Finding which of the 14 films with (11-20) faces has a surface energy of 1.937 J/m², within 0.070 J/m², meant calculating the candidates one after the other, which I did with PBE in the unnamed code.

Earlier calculations give the mean nearest-neighbour distance for every candidate, and I have collected these in the following table.

```
candidate           crystal structure   film  mean nearest-neighbour distance (Å)
CaClF(11-20)                 P6_3/mmc  3.9 Å                                 2.39
Sn2SeS(11-20)                    R-3m  6.3 Å                                 2.81
Ga2InSbAs2(11-20)                P3m1  6.4 Å                                 2.54
SiGe6C(11-20)                    P3m1  7.7 Å                                 2.26
ZnHg4S5(11-20)                    R3m  8.3 Å                                 2.45
BP(11-20)                        R-3m  9.7 Å                                 1.83
Zn2Cd2Te3Se(11-20)                R3m  4.4 Å                                 2.60
ZnCd3Te2Se2(11-20)               P3m1  6.7 Å                                 2.63
Cd2TeSe(11-20)                    R3m  4.5 Å                                 2.65
GeSn2Te2Se(11-20)                P3m1  4.3 Å                                 2.79
GaInSb2(11-20)                    R3m  6.8 Å                                 2.73
Al4NiCu2(11-20)                   R3m  5.5 Å                                 2.52
Zn2SeS(11-20)                    P3m1  4.0 Å                                 2.31
GaAlN2(11-20)                    P3m1  4.8 Å                                 1.85
```

Since earlier results for films with (11-20) faces show that a larger mean nearest-neighbour distance mostly comes with a lower surface energy, I let this guide the choice.

To begin with I took Cd2TeSe(11-20), which gave 0.168 J/m². Since the result was below the target, I moved to BP(11-20), with a smaller mean nearest-neighbour distance of 1.83 Å, and got 1.923 J/m². That makes this crystal the one being looked for, and the search stops here.